Question: at which share of Bi replaced by Sb does the lattice parameter a of Bi4Se3S3 (single layer) reach 4.0007 Å, within 0.0050 Å? The answer is obtained from rVV10 calculations in the unnamed code. Calculations are available only at 0, 37.5, 62.5, 87.5 and 100 %.

Run 1: 100 %, result 3.9864 Å. Run 1 was placed at a boundary setting and returned a value below the target. All remaining candidates lie on one side of it. The next run, at 62.5 %, returned 4.0261 Å. A straight line through the last two results puts the target near 86 %. At 87.5 %, the nearest setting available, the value is 3.9996 Å. This satisfies the tolerance for the target value 4.0007 Å, and the search ends after three runs.

The table below gives every run in chronological order.

```
share replaced (%)   a (Å)
100                 3.9864
62.5                4.0261
87.5                3.9996
```